Here the goal is a band gap of 0.27 eV, to within 0.06 eV, and the candidates are 10 crystals of three elements. Using PBE+D3 in GPAW, we calculate them one at a time. The crystal structures were relaxed beforehand with PBE, a different method from the one used for these values.

What we already know is the mean atomic mass of each crystal:

```json
[
  {"candidate": "Li3SbTe4", "structure": "I-42m", "mean atomic mass (u)": 81.62},
  {"candidate": "Cs2LiBi", "structure": "Cmcm", "mean atomic mass (u)": 120.44},
  {"candidate": "Na4B2O5", "structure": "C2/c", "mean atomic mass (u)": 17.60},
  {"candidate": "In2SbAs3", "structure": "P-6m2", "mean atomic mass (u)": 96.03},
  {"candidate": "Al2AsP", "structure": "P-4m2", "mean atomic mass (u)": 39.96},
  {"candidate": "Zn2TeSe", "structure": "P3m1", "mean atomic mass (u)": 84.33},
  {"candidate": "AlIn3N4", "structure": "Pm", "mean atomic mass (u)": 53.43},
  {"candidate": "GeSn3C2", "structure": "Cmc2_1", "mean atomic mass (u)": 75.46},
  {"candidate": "Cs2SnI6", "structure": "Fm-3m", "mean atomic mass (u)": 127.33},
  {"candidate": "GaAl3As4", "structure": "Pm", "mean atomic mass (u)": 56.29}
]
```

Among crystals of three elements, a higher mean atomic mass has mostly gone together with a smaller band gap in earlier results. That helps decide which candidate to try.

The first candidate is Na4B2O5, with a band gap of 3.71 eV. The result is above the target, so we turn to a crystal with a higher mean atomic mass, namely Cs2SnI6 (127.33 u), which gives 0.26 eV. That settles it: this crystal is the one we were after.